The task is set for Mg2SiSnN4 (C2). At which biaxial strain in the (001) plane does its minimum direct gap come to 2.562 eV, within 0.020 eV? Calculations with r2SCAN in GPAW 26.7.0 are used to answer this. Available settings: 0, +1.2, +2.4 and +3.6 %. No other settings can be run.

First, 0 % is tried. It gives 2.841 eV.

Too high a value was returned by the first run. That run had been made at an extreme setting. For this reason the remaining candidates all lie on one side, and +1.2 % is taken next. The result is 2.710 eV.

A straight line through the last two results points to about +2.6 %. The closest available setting, +2.4 %, gives 2.556 eV.

With this, the tolerance is met after three runs. No further runs are made.

The table below lists each run from the text above. The order is that in which the runs were made.

```
strain (%)  minimum direct gap (eV)
0                             2.841
1.2                           2.710
2.4                           2.556
```